### Finding the strain along [001] under uniaxial stress that gives Mn3GaCo3Ge (P4mm) the right mean nearest-neighbour distance

The question is which strain along [001] under uniaxial stress gives Mn3GaCo3Ge (P4mm) a mean nearest-neighbour distance of 2.439 Å, within a tolerance of 0.001 Å. Each step is a calculation with PBEsol, carried out in VASP 6.6.1. Runs are available at -2, -1, 0, +1 and +2 % and at no other settings.

A first calculation at 0 % yields 2.432 Å. It is known that stretching a crystal usually moves its atoms apart. Since the value found so far is too low, the search shifts accordingly to +2 %, where the result is 2.439 Å. The result sits close enough to the target to count as a hit, and the search finishes after two runs.